Which of 12 crystals that contain sulfur has an elastic constant C11 of 172.56 GPa, within 5.00 GPa? We answer this by calculating the elastic constant C11 with LDA in SIESTA, one candidate after the other. We start from the volume per atom of the candidates, taken from earlier calculations and collected in the table below.

| candidate | structure | volume per atom (Å³) |
|---|---|---|
| TaAu3S4 | P-43m | 24.7 |
| MgS | wurtzite | 22.4 |
| Tl4SnS4 | P-43m | 27.5 |
| Be5SeS4 | I-4m2 | 14.2 |
| MoSeS | P-3m1 | 18.2 |
| In2S3 | R-3m | 21.2 |
| MgHgS2 | P6_3mc | 23.8 |
| WS2 | R3m | 16.9 |
| ReTeS | P6_3mc | 19.5 |
| Zn2AlAgS4 | I-42m | 19.7 |
| SnS | rock salt | 23.4 |
| AlGaS3 | R-3 | 17.3 |

For crystals that contain sulfur, earlier results suggest that the elastic constant C11 is mostly lower when the volume per atom is larger. The choice of candidates follows this trend.

We start with WS2, which gives 270.28 GPa. That is too high, so the next candidate has a larger volume per atom: MgS, with 22.4 Å³. It gives 85.57 GPa. From a straight line through the last two points, the target should lie near a volume per atom of 19.8 Å³. Among the remaining candidates, Zn2AlAgS4 (19.7 Å³) is closest, and it yields 104.10 GPa. That is too low, so the next candidate has a smaller volume per atom: AlGaS3, with 17.3 Å³. It gives 176.56 GPa. This is the crystal the search was looking for.